**Finding a crystal with a chosen volume per atom among crystals of three elements**

Which of these 10 crystals of three elements has a volume per atom of 19.268 Å³, to within 0.300 Å³? To find out, we calculate the volume per atom for one candidate at a time, using PBEsol in SIESTA.

For each candidate, the mean atomic mass is already available. The table below lists it.

```json
[
  {"candidate": "LiAg5Pb2 (Pm)", "mean atomic mass (u)": 120.1},
  {"candidate": "TiCdN2 (I-42d)", "mean atomic mass (u)": 47.1},
  {"candidate": "Ni3PtSi4 (Cmmm)", "mean atomic mass (u)": 60.4},
  {"candidate": "Zr3Ti2Si3 (P6_3/mcm)", "mean atomic mass (u)": 56.7},
  {"candidate": "InAgAu2 (Amm2)", "mean atomic mass (u)": 154.2},
  {"candidate": "MnFePd2 (I-4m2)", "mean atomic mass (u)": 80.9},
  {"candidate": "SrPt2O6 (P-31m)", "mean atomic mass (u)": 63.8},
  {"candidate": "Rb2NbCl6 (Fm-3m)", "mean atomic mass (u)": 52.9},
  {"candidate": "LuAlO3 (P2_1/m)", "mean atomic mass (u)": 50.0},
  {"candidate": "Al5BN6 (R3)", "mean atomic mass (u)": 19.1}
]
```

Earlier calculations on crystals of three elements show a trend that guides our choice: crystals of this kind with a higher mean atomic mass mostly have a larger volume per atom. We start with TiCdN2, whose volume per atom comes out as 13.764 Å³. Since the value is too low, a crystal with a higher mean atomic mass is chosen next. This is MnFePd2, with 80.9 u, and it gives 13.773 Å³. Too low, so next comes LiAg5Pb2 with a higher mean atomic mass of 120.1 u, giving 19.299 Å³. This matches the target of 19.268 Å³, so this crystal is the one we were looking for. The search took three runs.